The effective hole mass of Sc2Cd3SnO8 (Cm) is to be brought to 3.89 mₑ, within 0.02 mₑ, by a suitable choice of strain along [001] under uniaxial stress. The calculations use revTPSS in VASP. The calculations start from structures that had been relaxed beforehand with r2SCAN. Calculations can be run only at the settings 0, +1, +2 and +3 %, so the answer has to be taken from among these values.

A first run is made at 0 %. It gives 3.41 mₑ. A result below the target from the first run, made at an extreme setting, leaves only one side of the range to explore. The search therefore moves to +1 %, where the value is 3.48 mₑ. That step was in the right direction but too small, and the next run is at +2 %. It yields 3.66 mₑ. A linear estimate from the last two results places the target near +3.3 %, so the next run is at +3 %, the closest setting. It gives 3.90 mₑ. This is close enough to the target to fall within the tolerance, and the search finishes with four runs.